Calculations with PET-MAD-S 1.6 in UPET are carried out at several values of the biaxial strain in the (001) plane until the volume per atom of TaNbO5 (Pmn2_1) lies within 0.020 Å³ of 14.022 Å³. Results can be obtained at 0, +0.8, +1.6 and +2.4 % and at no other setting.

At 0 %, the starting point, the result is 13.894 Å³.

Given that stretching a crystal usually gives it more volume, a value that is too low points towards +1.6 %. The run at that setting gives 14.151 Å³.

A straight line through the last two runs reaches the target at about +0.80 %. The nearest available setting, +0.8 %, gives 14.024 Å³.

The result meets the target within the tolerance, and the search stops here, after three runs.